Sought is the one among 15 crystals that contain phosphorus whose elastic constant C33 equals 203 GPa within 9 GPa. Each candidate is calculated in turn with PET-OMAD-S using UPET 0.3.1.

For each candidate, earlier calculations provide the volume per atom:

```
candidate   structure  volume per atom (Å³)
Zn3TlAs2P       P-6m2                  21.1
NaSrP           P-62m                  24.7
InCuSn2P4         I-4                  23.1
AlGa3P3N          R3m                  17.6
Ti2P4Te         P-6m2                  23.8
Ti3Mo3P4C2      P-3m1                  13.0
Cu3PS4          I-42m                  16.7
In5As2P3          R3m                  26.5
Ca6BiPCl6      P4/mmm                  27.6
InCdPS            R3m                  25.1
CdRuSbP           R3m                  22.4
Al3As2P         I-4m2                  22.0
Mg4PI5          P-62m                  34.0
In2Pt8P        P4/mmm                  15.7
Ga3In2P5          R3m                  22.2
```

Guiding the choice is a trend seen in earlier results for crystals that contain phosphorus: a larger volume per atom mostly goes with a lower elastic constant C33.

1. First comes Zn3TlAs2P, whose elastic constant C33 comes out as 88 GPa.
2. For In2Pt8P, chosen for its smaller volume per atom of 15.7 Å³ after a result that was too low, the calculation gives 290 GPa.
3. Linear estimate from the last two results: a volume per atom of about 18.0 Å³. Nearest among those left is AlGa3P3N with 17.6 Å³. Its result is 198 GPa.

With this crystal found, the search is complete after three runs.